The aim is to find the thickness of a film with (001) faces at which the ionisation energy of BaI2 (Pnma) reaches 6.57 eV, within 0.02 eV. This is determined by calculations with PBEsol in GPAW. Only the settings 5.3, 10.6, 15.9 and 21.1 Å can be used for the runs.

An initial calculation at 10.6 Å resulted in 6.62 eV. The value exceeds the target, and with a single point the direction of change is unknown. A second calculation at 15.9 Å gave 6.58 eV. This lies within the tolerance, and the search was completed.